At what thickness of a film with (100) faces does AlGa2N3 (Imm2) reach an electron affinity of 3.43 eV, within 0.02 eV? Calculations with HSE06@PBE in GPAW can answer that, as follows. For the structures themselves, a relaxation with r2SCAN was done first, and these calculations start from it. Only the following settings can be run: 4.7, 6.3, 7.9 and 9.5 Å.

The first run, at 4.7 Å, gives 3.72 eV. The first run used a setting at one end of the range, and its value came out too high. That leaves only the settings on one side, so the next run uses 6.3 Å. It gives 3.47 eV. The last step went the right way but not far enough, so the next run is at 7.9 Å, further on. It gives 3.43 eV. That falls within the tolerance around the target, which ends the search.

Below is a summary of the runs discussed so far, listed in the order they were done.

```
thickness (Å)  electron affinity (eV)
4.7                              3.72
6.3                              3.47
7.9                              3.43
```